For a set of 9 crystals that contain calcium, a candidate with a band gap of 0.628 eV, within 0.100 eV, was sought. The calculations were performed with VASP 6.6.1 and HSE06+D3(BJ), one candidate at a time. The structures used here were obtained from a preceding relaxation with PBEsol. The table below summarizes the mean atomic mass of the candidates, which was known prior to the search.

| candidate | mean atomic mass (u) |
|---|---|
| CaGaSnH (P3m1) | 57.38 |
| Ca12As3PN4 (Pm) | 39.64 |
| Ca4SO3 (Pm-3m) | 30.05 |
| CaGaGeH (P3m1) | 45.86 |
| CaGaSiH (P3m1) | 34.72 |
| Ca3AsN (Pnma) | 41.83 |
| CaGeCS (Pmm2) | 39.19 |
| SrCaH4 (Pmc2_1) | 21.96 |
| Ca3SbN (Pm-3m) | 51.20 |

For crystals that contain calcium, earlier results indicate that the band gap is mostly smaller when the mean atomic mass is higher. This relation was applied in selecting the candidates.

For CaGaGeH, the first candidate, the band gap was calculated as 0.789 eV.

The result lay above the target. Accordingly, a candidate with a higher mean atomic mass was selected, namely Ca3SbN (51.20 u), which gave 1.085 eV.

The value for Ca3SbN runs against the assumed trend and lies further from the target, which shows that more than the mean atomic mass is involved. Further candidates were considered. As the value was too high, CaGaSnH was taken next because of its higher mean atomic mass of 57.38 u. A value of 0.665 eV was obtained.

Since this result lies within the tolerance, the search was concluded with this crystal.